The task is to find the strain along [001] under uniaxial stress at which WSi2 (I4/mmm) has a basal-plane phonon-limited resistivity at 300 K of 11.5 μΩ cm, within 0.1 μΩ cm, using r2SCAN in the unnamed plane-wave code. Calculations are available only at the following settings: -1.5, 0, +1.5 and +3 %.

The first run, at +1.5 %, gives 12.1 μΩ cm. The value is too high. With only one run the direction is unknown, so a second run follows at -1.5 %, giving 11.2 μΩ cm. Drawing a straight line through the last two results puts the target near -0.5 %. At 0 %, the nearest setting, the value is 11.5 μΩ cm. The target of 11.5 μΩ cm is thus met within the tolerance, and the search stops here.